This search looked among 14 crystals of space group P1 for one with a band gap of 2.637 eV, within 0.100 eV, calculating one candidate after another with PBEsol in VASP.

The mean atomic mass of each candidate was already known and is listed below.

```
candidate       mean atomic mass (u)
Mg4Zr2SiGeN8                      31
Ga6In2SbAsP6                      64
NaLiLa2Ti4O12                     35
MgZn5Hg2Te4S4                     87
CuAg3Ge2S6                        60
HfSi2Ge2Sn3O16                    41
AlGa7In4As6P6                     67
Cd2SiGeAs2P2                      67
Sc2TeSeO                          62
AlGaIn2S6                         52
CdHg5Te6                         157
Ta3NbO10                          57
GaInSb2                          107
Mg3ZnSi2Sn2O12                    31
```

The candidates were ordered using earlier results for crystals of space group P1: in those, a higher mean atomic mass mostly meant a smaller band gap.

The search began with AlGaIn2S6, which gave 1.446 eV. The result was too low. Next came Mg4Zr2SiGeN8, with a lower mean atomic mass of 31 u, which gave 2.640 eV. This crystal met the target within the tolerance, so the search ended here.